## Volume per atom of NaAlSi (P4/nmm) as a function of biaxial strain in the (110) plane

Calculations with PET-OMat-S in UPET 0.3.1 were used to find the biaxial strain in the (110) plane that brings the volume per atom of NaAlSi (P4/nmm) to 21.121 Å³ within 0.030 Å³. Within this data set, the setting takes the values -1, -0.5, 0, +0.5 and +1 % only.

A first run was made at 0 %. It gives 20.990 Å³. The result is too low. The side of the next step is fixed by the fact that stretching a crystal usually gives it more volume, and the run at +0.5 % gave 21.122 Å³. With this result inside the tolerance, the search is complete. It required two runs. An interpolation between the runs gives about +0.496 % as the setting for exactly 21.121 Å³.